# Tuning the strain normal to the plane of ScGa2InO6 (R3) by biaxial strain in the (0001) plane

I ask at which biaxial strain in the (0001) plane the strain normal to the plane of ScGa2InO6 (R3) reaches 1.223 %, within 0.100 %, and answer it with PBE calculations in SIESTA. I can only run calculations at the following settings: -1.5, -0.75, +0.75 and +1.5 %.

I start at +1.5 % and obtain -1.203 %.

The value so far is too low. Since a crystal that is stretched in a plane usually gets thinner across it, I move to +0.75 %, which gives -0.609 %.

A straight line through the last two runs reaches the target at about -1.56 %. The nearest setting available is -1.5 %, which gives 1.253 %.

This is within the tolerance, so I stop here.